We want the pressure that brings the lattice parameter a of ScGe3H3O6 (R3m) to 11.0784 Å, give or take 0.0300 Å. Calculations with r2SCAN, run in VASP 6.6.1, are used to find it. We can run at 0, 1.5, 3 and 6 GPa and at no other settings.

The first run, at 0 GPa, gives 11.3206 Å. 3 GPa was chosen next because pressure usually shortens the lattice parameters and the last value was too high. It comes out at 11.1440 Å.

Right direction, too short a step. Moving on to 6 GPa gives 10.9803 Å. No setting hits the target. 3 GPa and 6 GPa are neighbours and 11.0784 Å lies between their results, but neither is within the tolerance. Closest is 3 GPa at 11.1440 Å. A straight line between the two reaches 11.0784 Å at about 4.2 GPa.

For the record, every run described above, oldest first:

```
pressure (GPa)    a (Å)
0               11.3206
3               11.1440
6               10.9803
```